Target for this search: a mean nearest-neighbour distance of 2.57 Å, within 0.03 Å, among 11 crystals that contain tantalum. Candidates are calculated in turn with PET-OMat-S in UPET. Each candidate comes with a known mean atomic mass, listed here.

| candidate | mean atomic mass (u) |
|---|---|
| Ta2Al3 (P4/m) | 88.6 |
| TaW4 (R-3m) | 183.3 |
| Ta3CoS6 (P6_322) | 79.4 |
| Ta2FeO6 (P4_2/mnm) | 57.1 |
| TaSi2BiO8 (I-4m2) | 47.8 |
| ZrHfTa2Si4 (Pm) | 93.0 |
| Ta7Co6 (R-3m) | 124.6 |
| Ta3WMo2N6 (P3) | 83.6 |
| TaNbAg2O6 (R3) | 58.6 |
| TaAl2Cu (I4/mmm) | 74.6 |
| Ta2ZnPb (Pmmm) | 158.6 |

The choice of candidates draws on earlier results for crystals that contain tantalum, in which those with a higher mean atomic mass mostly show a larger mean nearest-neighbour distance.

Starting with TaW4, the calculation gives 2.76 Å. Since the result is too high, Ta2ZnPb is chosen next for its lower mean atomic mass of 158.6 u, and it gives 2.85 Å. Against the rule of thumb, Ta2ZnPb lands further from the target, which shows that mean atomic mass alone does not decide. The search continues. Since the result is above the target, Ta7Co6 is chosen next for its lower mean atomic mass of 124.6 u. Its result is 2.56 Å. With this result the crystal that was looked for has been found.